Al2CuAuSe4 (I-4): control of the minimum direct gap by variation of the pressure

The pressure at which the minimum direct gap of Al2CuAuSe4 (I-4) reaches 1.859 eV, within 0.010 eV, is determined from calculations with HSE06 in VASP. The set of settings for which runs are possible is limited to 0, 1, 2 and 4 GPa.

Starting at 0 GPa, the calculation yields 1.773 eV. A value that was too low was obtained at the extreme setting used first, so that only one side of the range was left to be searched. The calculation with 1 GPa gave 1.834 eV. The target has not yet been reached in the direction taken, and the search is continued at 2 GPa, where 1.891 eV is obtained. Neither 1 GPa nor 2 GPa gives a result within the tolerance of the target, although these neighbouring settings bracket 1.859 eV. The closest result is that of 1 GPa, 1.834 eV. By linear interpolation, the target would be reached at about 1.4 GPa.